The task is to find the pressure at which Co2NiRuSi8 (Cmmm) has a lattice parameter a of 7.5086 Å, to within 0.0060 Å. The calculations use PBEsol in VASP. Only 0, 2.5, 5, 7.5 and 10 GPa can be chosen as settings for a run.

We begin with 0 GPa, which gives 7.5937 Å. At this point the value is too high. Recall that pressure usually shortens the lattice parameters. Following this, we move to 2.5 GPa, which gives 7.5634 Å. Fitting a straight line through the last two results gives about 7.0 GPa. The next run is at 7.5 GPa, as close as we can get, and it gives 7.5045 Å. With this, we are within the tolerance of the target, and no further runs are needed.

For reference, all of these runs are collected here in the order they were carried out.

| pressure (GPa) | a (Å) |
|---|---|
| 0 | 7.5937 |
| 2.5 | 7.5634 |
| 7.5 | 7.5045 |